# Finding a set Young's modulus among crystals that contain zinc

Target: a Young's modulus of 178.90 GPa, within 6.00 GPa. Candidates: 11 crystals that contain zinc. Each is calculated in turn with PET-OMat-S in UPET.

The table below gives the mean nearest-neighbour distance of every candidate. These values come from earlier calculations.

```
candidate            mean nearest-neighbour distance (Å)
ZnCo6P4 (P-6m2)                                     2.27
Mg2Zn2Te3S (Pmm2)                                   2.57
Mg3Zn3N4 (P2/m)                                     1.98
ZnCoSiO4 (Imma)                                     1.87
Mg3ZnCd4Te5Se3 (Pm)                                 2.69
MgZnCd2Te4 (Aem2)                                   2.76
Mg2Zn2TeSe3 (Fmm2)                                  2.55
Na6ZnSe2S2 (Cmc2_1)                                 2.66
ZnAl2FeNi2 (Pm)                                     2.47
VZnCu2S4 (I-4)                                      2.28
ZnCd2TeSe2 (Immm)                                   2.82
```

For crystals that contain zinc, earlier results indicate that the Young's modulus is mostly lower where the mean nearest-neighbour distance is larger. The search uses this to decide which candidate to try.

Starting with Mg3ZnCd4Te5Se3 gives a Young's modulus of 38.23 GPa.

The result is below the target. Mg3Zn3N4 has a smaller mean nearest-neighbour distance (1.98 Å) and is tried next. It gives 110.87 GPa.

Below the target. A smaller mean nearest-neighbour distance is needed, so ZnCoSiO4 comes next, with 1.87 Å. Its result is 182.95 GPa.

This is the crystal searched for. The search ends.